## Finding the pressure that gives TaS2 (R-3m) its desired reflectance at 589 nm

At which pressure does the reflectance at 589 nm of TaS2 (R-3m) reach 36.2 %, within 0.3 %? Calculations with rev-vdW-DF2 in VASP 6.6.1 are used to answer this question. Calculations are available only at the following settings: 0, 2, 4 and 6 GPa.

At 0 GPa, the starting point, the calculation returns 30.9 %. With the extreme setting of the first run giving too low a result, every remaining candidate lay on a single side of it. Of these, 4 GPa was tried next, and the calculation returned 34.8 %. The two latest results, joined by a straight line, suggest about 5.4 GPa. At 6 GPa, the closest available value, the calculation gives 36.2 %. The value is acceptably close to 36.2 %, and no further runs are required.